### Finding the pressure that gives Ti3SbO2 (P-3m1) the wanted volume per atom

At which pressure does Ti3SbO2 (P-3m1) have a volume per atom of 11.86 Å³? We accept a deviation of 0.04 Å³. The calculations use PBEsol in VASP. You can run the calculation at 0, 3, 6, 9 and 12 GPa, but at no other setting.

Run 1 is at 0 GPa. We get 12.60 Å³.

The current value is too high. Because pressure lowers the volume per atom, the next setting is 6 GPa. This run gives 12.20 Å³.

A straight line through the last two runs reaches the target at about 11.1 GPa. The nearest available setting is 12 GPa. It gives 11.86 Å³.

The result is within the tolerance. The search is done.